Target: a band gap of 2.043 eV for Li2NbBiO6 (Amm2), within 0.005 eV. The setting to vary is the strain along [010] under uniaxial stress. All runs use B3LYP in VASP. Relaxation of the structures was done first, with PBE. Only -3, -1.5, 0, +1.5 and +3 % can be used. Other settings are not available for runs.

The first run is at 0 %. It gives 2.086 eV.

The value is above the target. One run does not show which way to go. So a second run is made at +3 %, giving 2.150 eV.

A linear estimate from the last two runs points to about -2.0 %. The closest setting that can be used is -1.5 %. The result there is 2.061 eV.

A straight line through the last two runs reaches the target at about -2.4 %. The nearest available setting is -3 %. It gives 2.041 eV.

That is close enough to 2.043 eV. No further runs are needed.